Screening crystals that contain indium by band gap

Here the search runs over 14 crystals that contain indium. The aim is a band gap of 2.5 eV, within 0.1 eV, and each candidate is calculated separately with LAK in VASP 6.6.1. The geometry of each crystal comes from an earlier relaxation with PBE, which is a different method from the one used here. Before any calculation, we have the mean atomic mass of each candidate, as listed below.

```
candidate	structure	mean atomic mass (u)
ScAl2InO6	Imm2	30.97
InAlSb2	R3m	96.33
GaInSb2	P3m1	107.02
NaInO2	R-3m	42.45
ScAl2InN4	P2/m	33.72
Ga4InN5	R3m	46.37
Sc4AlInFe2	Pmmm	54.16
Zr3Ti3In2C2	Pmmm	67.09
GaIn3Bi2As2	P-4m2	122.75
Ga2InBP4	P3m1	48.62
In3NiAg	P3m1	102.20
InCu2BiO4	P2/m	64.36
InCuSe2	I-42d	84.08
Sc3InN4	R-3m	38.21
```

The choice is guided by what earlier results show for crystals that contain indium: a higher mean atomic mass usually comes with a smaller band gap.

Starting with Zr3Ti3In2C2, we find a band gap of 0.0 eV. Too low. Following the rule of thumb, we choose ScAl2InN4, whose mean atomic mass of 33.72 u is lower, and find 2.5 eV. Its result lies within the tolerance of the target, so this is the crystal sought, found after two runs.